## Which of the crystals of space group P4/mmm that contain titanium had the wanted bulk modulus

To find which of 13 crystals of space group P4/mmm that contain titanium reached a bulk modulus of 68.50 GPa, within 3.00 GPa, candidates were calculated singly with PET-MAD-S 1.6 in UPET. The mean nearest-neighbour distance of the candidates had been calculated before, and the values appear in the table below.

| candidate | mean nearest-neighbour distance (Å) |
|---|---|
| Na2TiWO6 | 2.022 |
| TiNb3 | 2.851 |
| Na2TiMoO6 | 2.024 |
| TiNbB2 | 2.283 |
| Ti3Al2W | 2.739 |
| TiInN2 | 2.220 |
| Na2TiCrO6 | 1.988 |
| MgZr2Ti | 3.046 |
| TiNbRu2 | 2.712 |
| TiNbAl5W | 2.755 |
| TiInRu2 | 2.688 |
| TiNbAl5Cu | 2.693 |
| TiAl | 2.805 |

Earlier results for crystals of space group P4/mmm that contain titanium showed that those with a larger mean nearest-neighbour distance mostly had a lower bulk modulus, and this guided the choice.

The calculation for TiNbAl5Cu, the first candidate, gave 115.00 GPa. Since the value was above the target, MgZr2Ti was tried next, with a larger mean nearest-neighbour distance of 3.046 Å. The result was 67.66 GPa. The match was close enough to 68.50 GPa, and the search among the crystals ended with this one.